At what pressure does La2YAl3O9 (Cmmm) reach a volume per atom of 10.61 Å³, to within 0.03 Å³? I run PET-OMat-S calculations in UPET to answer that. I can run the calculations at 0, 3, 6 and 12 GPa and at no other settings.

Starting at 0 GPa, I get a value of 10.79 Å³.

At this point the result is too high, and pressure lowers the volume per atom. That points to 6 GPa, and the run there gives 10.48 Å³.

Drawing a straight line through the last two results, I expect the target near 3.5 GPa. I run the nearest available setting, 3 GPa, and get 10.63 Å³.

It falls within the tolerance, which ends the search after three runs.

The table below lists all the runs I describe above, in the order I ran them.

\begin{tabular}{lr}
\hline
pressure (GPa) & volume per atom (Å³) \\
\hline
0 & 10.79 \\
6 & 10.48 \\
3 & 10.63 \\
\hline
\end{tabular}